### Finding the biaxial strain in the (001) plane at which TiGa (P4/mmm) has the desired strain normal to the plane

At what biaxial strain in the (001) plane does the strain normal to the plane of TiGa (P4/mmm) reach -2.24 %, within 0.20 %? This is determined by calculations with r2SCAN in VASP. Runs can be carried out at the following settings only: -2.4, -1.2, +1.2 and +2.4 %.

At -1.2 %, the first calculation yields 1.20 %. The value obtained is too high. Physically, a crystal that is stretched in a plane usually gets thinner across it. The search accordingly proceeds to +2.4 %, with a result of -2.19 %. The target is -2.24 %, and this result falls within the tolerance. The search ends after two runs.